Matching a desired band gap within a set of crystals of space group R32

To find a crystal among 11 crystals of space group R32 whose band gap is 4.902 eV, within 0.200 eV, we run r2SCAN calculations in VASP 6.6.1 for one candidate at a time. Earlier calculations give the mean nearest-neighbour distance for every candidate, as listed in the following table.

| candidate | mean nearest-neighbour distance (Å) |
|---|---|
| SrAl2B2Se7 | 2.1236 |
| TaW2N3 | 2.2023 |
| Au5Pd | 2.8575 |
| Ta2MoN3 | 2.2046 |
| SrAl2B2O7 | 1.5480 |
| SrAl2B2S7 | 1.9919 |
| Cr3Mo3Si2 | 2.4077 |
| ZnIn5 | 3.2340 |
| LuYSc2O6 | 2.0993 |
| Na3LiTa4O12 | 2.0408 |
| Al2PbB2O7 | 1.5508 |

For crystals of space group R32, a larger mean nearest-neighbour distance mostly goes with a smaller band gap, as earlier results show. We use this to choose among the candidates.

We begin with Au5Pd, which gives 0.000 eV.

Being below the target, this points to a smaller mean nearest-neighbour distance, so we try Al2PbB2O7 at 1.5508 Å. It yields 4.980 eV.

The result agrees with 4.902 eV within the tolerance, so this is the crystal that was sought.